**The density of crystals of space group Cmcm that contain oxygen: picking a crystal that meets a target**

We are looking for a density of 7.081 g/cm³, within 0.100 g/cm³, among 10 crystals of space group Cmcm that contain oxygen. The density is calculated for one crystal at a time, with MACE-MPA-0 in MACE. The candidates and their known mean atomic mass are as follows.

```
candidate  mean atomic mass (u)
MnSO4                     25.17
NaMgPO3                   21.04
SrBiBrO2                  81.70
Y2ZrO5                    43.63
TaNbO5                    50.55
Y2HfO5                    54.54
Y2TiO5                    38.21
La3ReO8                   60.91
ZrAl2O5                   28.15
Y3ReO8                    48.41
```

For crystals of space group Cmcm that contain oxygen, earlier results show the mean atomic mass and the density mostly rising together, so a higher mean atomic mass suggests a higher density. That guides our choice.

The first candidate is ZrAl2O5. Its density comes out as 4.045 g/cm³.

This is too low, so a crystal with a higher mean atomic mass is chosen next: La3ReO8, with a mean atomic mass of 60.91 u. It gives 7.025 g/cm³.

This crystal meets the target, and we have found it after two runs.